We search 12 crystals of space group R-3 for a crystal whose longitudinal speed of sound is 8.30 km/s to within 0.20 km/s. Each candidate is calculated separately with MACE-MPA-0, using MACE.

The mean nearest-neighbour distance of each candidate is known from earlier calculations and is listed in the table below.

```
candidate    mean nearest-neighbour distance (Å)
Nd2AlGaO6                                 2.0159
Cd2SiGeO6                                 1.9256
LaCu3S3                                   2.4298
TaNbCu2O6                                 2.0153
La4Al3GaO12                               2.0352
Ir3RuSe8                                  2.4949
Al3InO6                                   1.9102
La2MgSiO6                                 1.9717
AlGaB2O6                                  1.5076
PdPt3Te8                                  2.7559
Al6WO12                                   1.8938
ZnHgC2O6                                  1.4940
```

For crystals of space group R-3, earlier results suggest that the longitudinal speed of sound is mostly lower where the mean nearest-neighbour distance is larger. We use this as a guide.

We start with La2MgSiO6, which gives 6.78 km/s. The result lies below the target, so we pick AlGaB2O6, whose mean nearest-neighbour distance of 1.5076 Å is smaller. Its result is 9.13 km/s. Since the result is above the target, the next candidate should have a larger mean nearest-neighbour distance. We choose Al6WO12 (1.8938 Å), which gives 8.36 km/s. This crystal meets the target within the tolerance, and no further candidates need to be checked.